The lattice parameter c of ZrB2 (P6/mmm) is to be brought to 2.967 Å, with a tolerance of 0.030 Å, by varying the share of Zr replaced by V. All values are obtained from PBEsol calculations in VASP. Only a limited set of settings is available for the calculations, namely 0, 33.3, 66.7 and 100 %.

First, the calculation is carried out at 66.7 %. The result is 3.204 Å.
This is too high, and from a single run the direction of the next step cannot be known. A second run is therefore made at 100 %, giving 2.986 Å.
The required value, 2.967 Å, is reproduced within the tolerance, and the search is concluded.